We sought the biaxial strain in the (001) plane at which the mean nearest-neighbour distance of TiVO4 (Cmmm) reaches 1.9562 Å, within 0.0008 Å, using MACE-MPA-0 calculations in MACE 0.3.16. Runs can be carried out only at 0, +1, +2 and +3 %, with no intermediate settings.

A first calculation at 0 % gives a value of 1.9631 Å. With the first run placed at one end of the range of settings and its result too high, all remaining candidates lie on a single side. Among them, +2 % comes next, and it gives 1.9539 Å.

With the target bracketed by the runs at 0 % and +2 %, the intermediate setting +1 % was tried next and yields 1.9579 Å. Neither +1 % nor +2 %, which are adjacent among the available settings, brings the result within the tolerance, even though the target of 1.9562 Å lies between their results. The closest is +1 %, with 1.9579 Å. On a straight line between the two results, the target would be reached at about +1.4 %.

A full record of these runs, arranged in the order in which they were performed, is given in the table that follows.

```
strain (%)  mean nearest-neighbour distance (Å)
0                                        1.9631
2                                        1.9539
1                                        1.9579
```